### Search over the number of layers for a target minimum direct gap in GeSnTeSe (Pmc2_1)

We determine the number of layers at which the minimum direct gap of GeSnTeSe (Pmc2_1) reaches 0.73 eV within 0.01 eV, using rev-vdW-DF2 calculations in VASP 6.6.1. Calculations are available only at the following settings: 1, 2, 3 and 4 layers.

The first setting, 1 layer, yields 0.96 eV. An extreme setting was tried first. Its result was too high, which leaves only the settings on one side of it. Of these, 3 layers is run next and gives 0.79 eV.

Since the previous step was too small, the next setting is 4 layers, with 0.72 eV. This meets the target of 0.73 eV within tolerance, and the search stops.